We determine the share of Sn replaced by Pb at which the lattice parameter a of SnTe (rock salt) reaches 6.491 Å within 0.008 Å, using MACE-MPA-0 calculations in MACE. Within this study, simulations are restricted to 0, 25, 50, 75 and 100 %.

A first calculation at 75 % returns 6.527 Å. Above target after one run, the search continues at 25 %, with a result of 6.444 Å.

From a straight line through the two latest results, the target lies near 53 %. We use 50 %, the closest setting, and obtain 6.487 Å. Agreement with the target of 6.491 Å is within the tolerance, which concludes the search after three runs.